# Screening crystals of three elements for a target formation energy

Task: find which of 10 crystals of three elements has a formation energy of -1.06 eV/atom, within 0.10 eV/atom. The formation energy is calculated for one candidate at a time with MACE-MPA-0+D3(BJ) in MACE 0.3.16. The following volumes per atom come from earlier calculations on the candidates.

| candidate | structure | volume per atom (Å³) |
|---|---|---|
| LaSbO4 | Pbcn | 15.1 |
| CaGa4O7 | C2/c | 13.8 |
| CaAl4O7 | C2/c | 12.6 |
| LaYS3 | P3m1 | 24.5 |
| SnSO | P2_13 | 15.5 |
| In4Se3S | P3m1 | 29.5 |
| Bi5SbTe9 | Cm | 33.5 |
| CsBrO3 | R3m | 20.9 |
| ZnGeO3 | Amm2 | 14.6 |
| ScTaO4 | P2/c | 11.8 |

Earlier results for crystals of three elements indicate that those with a larger volume per atom mostly have a higher formation energy, and the search uses this. The first candidate is Bi5SbTe9, with a formation energy of -0.23 eV/atom. Next, with a smaller volume per atom: In4Se3S (29.5 Å³), giving -0.52 eV/atom. From a straight line through the last two runs, the target lies near a volume per atom of 22.1 Å³. CsBrO3 (20.9 Å³) is nearest among the rest and gives -0.96 eV/atom. This is the crystal being looked for. The search ends after three runs.